Tuning of the band gap of BaS (rock salt) by strain along [001] under uniaxial stress

Sought is the strain along [001] under uniaxial stress at which BaS (rock salt) has a band gap of 2.093 eV, within 0.005 eV. Calculations with PBE+D3 in PySCF are used. Prior to these calculations, the structures had been relaxed with PBEsol. Only -2, -1, 0, +1 and +2 % are supported as settings for new runs.

At 0 %, a value of 2.195 eV is obtained. This is too high, and the direction is not yet known, so a second run is made at +2 %. It gives 2.198 eV. Since the result moved away from the target, −1 % on the other side is taken next, with the result 2.148 eV. Continuing in the same direction, a run at −2 % gives 2.096 eV. The target of 2.093 eV is thus met within the tolerance, and the search is concluded after four runs.